Looking through single layers that contain iodine for the target ionisation energy

Which of 9 single layers that contain iodine reaches an ionisation energy of 5.6 eV, within 0.1 eV? We compute candidates one by one using r2SCAN in GPAW 26.7.0. For each candidate, the band gap is already known from earlier calculations. The table collects these values.

```
candidate  band gap (eV)
ZrI2               0.526
YTe2I2             1.259
Cd2I2BrCl          2.988
BiI3               2.909
SbI3               2.460
AsI3               2.469
SbAsI6             2.292
SnI2               2.359
ZrTe2I2            1.300
```

Among single layers that contain iodine, a larger band gap mostly goes with a higher ionisation energy, according to earlier results. The search uses this to pick candidates. SnI2 goes first, with an ionisation energy of 6.1 eV. That is too high, so we move to a crystal with a smaller band gap: SbAsI6, at 2.292 eV. It gives 6.3 eV. The value for SbAsI6 drifts away from the target. The band gap guides the search only in part, and we proceed. We need a lower value and turn to ZrTe2I2, with a smaller band gap of 1.300 eV. It returns 5.6 eV. This is the crystal we want, and the search ends.